# Setting the strain normal to the plane of CeCo2Si2 (I4/mmm) by adjusting the biaxial strain in the (001) plane

We look for the biaxial strain in the (001) plane that brings the strain normal to the plane of CeCo2Si2 (I4/mmm) to -1.2 %, allowing a deviation of 0.2 %. Each run uses PET-OMat-S in UPET. Keep in mind that the crystal can be computed at -2, -1, +1 and +2 % only.

The first run, at -2 %, gives 2.1 %. The value so far is too high. Since a crystal that is stretched in a plane usually gets thinner across it, the next setting to try is -1 %, which gives 1.0 %.

From a straight line through the two latest points, the target should be near +1.0 %. At +1 %, the nearest possible setting, we get -1.1 %. No more runs are needed, since this result is within the tolerance of the target.